This section determines the biaxial strain in the (111) plane for which the density of Nb3Sn (Cu3Au type) is 8.830 g/cm³ within 0.010 g/cm³. All runs use PW91 in SIESTA. Runs are available at -1.5, -1, -0.5 and 0 % and at no intermediate or further settings.

At -0.5 %, the first calculation gives 8.746 g/cm³. The result so far is too low. Since stretching a crystal usually lowers its density, the next run used -1 %, which gave 8.798 g/cm³.

A straight line through the last two runs reaches the target at about -1.31 %. The nearest available setting is -1.5 %, which gives 8.851 g/cm³. No available setting meets the target. The neighbouring settings -1.5 % and -1 % give results on either side of 8.830 g/cm³, both outside the tolerance. -1.5 % comes closest with 8.851 g/cm³, and linear interpolation places the target at about -1.30 %.